Tuning the Fermi velocity of CoNiCu2 (P3m1) through the biaxial strain in the (0001) plane

To find where the Fermi velocity of CoNiCu2 (P3m1) equals 3.286 ×10⁵ m/s within 0.009 ×10⁵ m/s, we vary the biaxial strain in the (0001) plane and calculate each setting with PBE in GPAW. We compute this quantity only at -3, -2, -1 and 0 %.

At −1 %, the calculation yields 3.154 ×10⁵ m/s. A second run at −2 % gives 3.217 ×10⁵ m/s. It is needed because the first value is too low and one run does not show which way to move. A linear estimate from the last two runs puts the target near −3.1 %, so we run at −3 %, the closest available setting, and obtain 3.283 ×10⁵ m/s. The result meets the tolerance, and no further runs are needed.